The aim was to find the biaxial strain in the (010) plane at which the mean nearest-neighbour distance of Li5AgCl6 (C2/m) reached 2.4860 Å, within 0.0020 Å. This was determined by calculations with PET-OMAD-S+D3(BJ) in UPET. At no setting other than -2, -1, 0, +1 and +2 % was a run possible.

At +1 %, the starting point, the result was 2.5083 Å. The result up to this point was too high. Because stretching a crystal usually moves its atoms apart, the setting was changed to 0 %. This gave 2.5006 Å. A straight line through the last two runs reached the target at about -1.9 %. The nearest available setting, -2 %, gave 2.4640 Å. From the last two runs, a linear estimate placed the target at roughly -0.8 %. The nearest setting available was -1 %, which gave 2.4866 Å. The target of 2.4860 Å was thereby met within the tolerance, and the search ended after four runs.

The table below gives every run described above, in the order of execution.

| strain (%) | mean nearest-neighbour distance (Å) |
|---|---|
| 1 | 2.5083 |
| 0 | 2.5006 |
| -2 | 2.4640 |
| -1 | 2.4866 |